The question here is which share of Cs replaced by K gives Cs2PtC2 (P-3m1) a density of 4.936 g/cm³, within 0.060 g/cm³. It is answered by a series of PBE calculations in CP2K 2026.2. Calculations are available only at the settings 0, 25, 50, 75 and 100 %.

The first run, at 0 %, gives 5.279 g/cm³. First run: extreme setting, value too high. Only the settings on one side remain, so 50 % comes next. Result: 4.646 g/cm³. The last two results, joined by a straight line, point to about 27 %. Since the nearest available setting is 25 %, the next run is made there. It gives 4.966 g/cm³. This is close enough to the target of 4.936 g/cm³, and the search stops.